Which of these 14 films with (100) faces that contain phosphorus has an ionisation energy of 4.780 eV, within 0.080 eV? We find out by calculating ionisation energy for one candidate after another with PBEsol in the unnamed plane-wave code.

Here is the band gap of each candidate, from earlier calculations:

| candidate | crystal structure | film | band gap (eV) |
|---|---|---|---|
| BaZn2P2(100) | I4/mmm | 7.9 Å | 0.18 |
| Sr2ZnAsP(100) | Cmc2_1 | 6.3 Å | 0.27 |
| AlIn2SbP2(100) | Imm2 | 8.4 Å | 0.94 |
| In5Bi2P3(100) | I-4m2 | 8.8 Å | 0.15 |
| ThHfAg2P2O2(100) | – | 8 Å, Hf at the surface | 0.24 |
| Ga3As2P(100) | Imm2 | 7.9 Å | 0.98 |
| Ga5Sb3AsP(100) | – | 8 Å, P at the surface | 0.76 |
| Al3In2P5(100) | Imm2 | 4.0 Å | 1.98 |
| AlGa4As3P2(100) | I-4m2 | 3.9 Å | 1.60 |
| In3AsP2(100) | Imm2 | 8.4 Å | 1.13 |
| Ag3PSe4(100) | Pmn2_1 | 15.7 Å | 0.77 |
| Li3PS4(100) | I-42m | 11.1 Å | 2.24 |
| Ga5AsP3N(100) | Imm2 | 3.8 Å | 0.57 |
| In3SbAsP(100) | Imm2 | 8.7 Å | 0.62 |

In films with (100) faces that contain phosphorus, the trend from earlier results is that the ionisation energy is mostly higher where the band gap is larger. We'll let that guide the choice.

Starting with Ag3PSe4(100), the result is 5.227 eV. Since the result is above the target, we pick Sr2ZnAsP(100) with its smaller band gap of 0.27 eV. That gives 3.605 eV. A straight line through the last two results puts the target at a band gap of about 0.63 eV. The closest remaining candidate is In3SbAsP(100), at 0.62 eV, and it gives 4.699 eV. This is too low. A crystal with a larger band gap is next. This is Ga5Sb3AsP(100), with a band gap of 0.76 eV. It gives 4.773 eV. That's within the tolerance of the target, so we have found our crystal.